Which pressure gives Nb4AlC3 (P6_3/mmc) a density of 7.02 g/cm³? The tolerance is 0.01 g/cm³. Runs with PBE in SIESTA settle this. Runs are available only at the following settings: 0, 2, 4 and 8 GPa.

At 0 GPa the result is 6.89 g/cm³. The value so far is too low. It is known that pressure raises the density. The next setting is chosen on the side this points to. That setting is 2 GPa. It gives 6.96 g/cm³. Drawing a straight line through the last two results gives about 3.7 GPa. The closest setting available is 4 GPa. It yields 7.02 g/cm³. This is close enough to the target. No further runs are needed.